Finding the pressure that gives a target density for LaMnO3 (cubic perovskite)

For LaMnO3 (cubic perovskite), I searched for the pressure that gives a density of 6.866 g/cm³ within 0.020 g/cm³, using PBE in Quantum ESPRESSO 7.5. Only 0, 3, 6, 9 and 12 GPa can be run, and nothing in between.

First run, at 0 GPa: 6.757 g/cm³.

The last value is too low, and pressure raises the density. The next setting is therefore 3 GPa, with a result of 6.867 g/cm³.

This meets the target within the tolerance. Total: two runs.

Interpolated between the runs, 6.866 g/cm³ exactly corresponds to about 2.97 GPa.